## Searching crystals of space group P4/mmm for a target elastic constant C33

The question is which of 14 crystals of space group P4/mmm has an elastic constant C33 of 91 GPa within 10 GPa. To answer it, we calculate the elastic constant C33 with PET-OMat-S in UPET, taking the candidates one by one. From earlier calculations we already know the volume per atom of each candidate, as listed in the following table.

| candidate | volume per atom (Å³) |
|---|---|
| MgCuBiBr | 24.6 |
| LaZn2Re | 19.1 |
| TaCo2Ru | 13.0 |
| Mn6AlAuC2 | 11.6 |
| Cs2GePbCl6 | 34.3 |
| Fe6PtGe | 12.5 |
| TaNbNi6 | 12.5 |
| Ti2MnIr | 14.1 |
| Mn6Cd2CN | 12.8 |
| NiCu2Ru | 12.2 |
| CaMgSn2 | 25.9 |
| Cd7Ge | 22.6 |
| MnCu3 | 12.3 |
| Zr2CuPt | 18.1 |

Among crystals of space group P4/mmm, a larger volume per atom has mostly gone together with a lower elastic constant C33 in earlier results. We use this trend to decide which candidate to try next.

For the first candidate, Cs2GePbCl6, the elastic constant C33 comes to 50 GPa.

To raise the result, a candidate with a smaller volume per atom is selected: CaMgSn2 (25.9 Å³), giving 67 GPa.

By a linear estimate from the last two results, the target should lie at a volume per atom of about 14.0 Å³. The candidate left that comes nearest is Ti2MnIr, with 14.1 Å³, and its result is 380 GPa.

A straight line through the last two results puts the target at a volume per atom of about 25.0 Å³. Of the crystals left, MgCuBiBr comes nearest, with 24.6 Å³, and it gives 117 GPa.

At this point the search can go no further. The rule we have followed, together with what the calculations have shown, puts the volume per atom of the wanted crystal somewhere between 24.6 Å³ and 25.9 Å³, yet none of the remaining candidates lies there. Of everything computed in the four runs, the value for CaMgSn2 came closest, at 67 GPa.